Our goal is to find, among 11 crystals that contain magnesium, a crystal with a density of 4.6 g/cm³, to within 0.1 g/cm³. The density is calculated with PBEsol in VASP, one candidate at a time. For every candidate we already know the mean atomic mass, listed below.

```
candidate      structure  mean atomic mass (u)
Mg3Zn3W2N8            Pm                 46.80
Mg2SbCl             P3m1                 51.45
Mg3Hg2SeS4           R3m                 68.13
RbLaMg4As4          P2/m                 62.13
MgIn2Te4             I-4                109.19
MgZn2Au3           P-3m1                124.33
MgNiP       half-Heusler                 37.99
Mg2C3               Pnnm                 16.93
MgBe2PN             C2/m                 17.46
MgZrAl2O6            R32                 26.55
MgZnSi2As4           I-4                 55.69
```

To choose the next candidate, we lean on earlier results for crystals that contain magnesium, which show that those with a higher mean atomic mass mostly have a higher density. Starting with MgZnSi2As4, the density is 4.1 g/cm³. This is below the target. The next crystal is Mg3Hg2SeS4, whose mean atomic mass of 68.13 u is higher. It gives 4.6 g/cm³. So this crystal is the one we wanted, and we are done.